# Determination of the share of As replaced by Te that sets the distance to the site's neighbours of Al6SbAs4P (C222)

Target: a distance to the site's neighbours of 2.7004 Å for Al6SbAs4P (C222), within 0.0030 Å. Parameter: share of As replaced by Te. Method: PBEsol in VASP. Only the settings 0, 6.25, 12.5 and 25 % can be run.

A first calculation at 6.25 % yields 2.6937 Å. The value lies below the target. To fix the direction, a further run at 25 % is made. It gives 2.7324 Å. Between 6.25 % and 25 % the result crosses the target, so 12.5 % is chosen next, giving 2.7007 Å. The deviation from the target is within the tolerance, which ends the search. Interpolated between the calculated settings, the point at which the value equals 2.7004 Å lies at about 12.23 %.

The runs described above are listed below in the order in which they were performed.

\begin{tabular}{lr}
\hline
share replaced (\%) & mean distance to neighbours (Å) \\
\hline
6.25 & 2.6937 \\
25 & 2.7324 \\
12.5 & 2.7007 \\
\hline
\end{tabular}